TiCo2Mo2Si3 (Cmcm): determination of the pressure required for a specified mean nearest-neighbour distance

At what pressure does TiCo2Mo2Si3 (Cmcm) have a mean nearest-neighbour distance of 2.305 Å, within 0.001 Å? This is determined by calculation, using r2SCAN+rVV10 in the unnamed code. For this study, calculations are possible at 0, 2, 4 and 6 GPa and at no other setting.

Starting at 0 GPa, the value obtained is 2.324 Å. Because pressure usually brings the atoms closer together, a value that is too high points towards 2 GPa. That setting is run next and yields 2.318 Å. On a linear estimate the target lies at roughly 6.3 GPa, so the next run was at 6 GPa. It gives 2.305 Å. The value falls within tolerance, which concludes the search after three runs.